Among 11 crystals of space group P4/nmm, we look for one with a mean nearest-neighbour distance within 0.0500 Å of 2.8622 Å. Calculations with PBE in GPAW are run for one candidate at a time.

We already know the mean atomic mass of each candidate. The values are these:

| candidate | mean atomic mass (u) |
|---|---|
| LaAuSb2 | 144.85 |
| CaZn2Ga2 | 62.06 |
| MnAgAs | 79.24 |
| SrCoAgAs2 | 80.85 |
| LaCuSb2 | 111.49 |
| LiScCoH5 | 14.48 |
| LiBeAs | 30.29 |
| LaAgSb2 | 122.58 |
| CuBiSeO | 91.87 |
| LaNiBN | 55.60 |
| Cu2As | 67.34 |

Earlier results for crystals of space group P4/nmm show that those with a higher mean atomic mass mostly have a larger mean nearest-neighbour distance. This guides the choice. We begin with LaNiBN. Its mean nearest-neighbour distance comes out as 1.8995 Å. To bring the value up, we pick a crystal whose mean atomic mass is higher: LaAgSb2, at 122.58 u. The result is 3.0549 Å. A straight line through the last two results puts the target at a mean atomic mass of about 111.41 u. Among the remaining candidates, LaCuSb2 comes nearest, with 111.49 u, and gives 2.9418 Å. A linear estimate based on the last two results points to a mean atomic mass of about 103.68 u. We take CuBiSeO, whose mean atomic mass of 91.87 u is closest among those left, and get 2.4389 Å. The search therefore ends without a match. Taken together, the results so far and the rule that guided the search place the mean atomic mass of the wanted crystal between 91.87 u and 111.49 u, yet none of the untried candidates falls in that range. The nearest value came from LaCuSb2, at 2.9418 Å. This conclusion rests on four runs.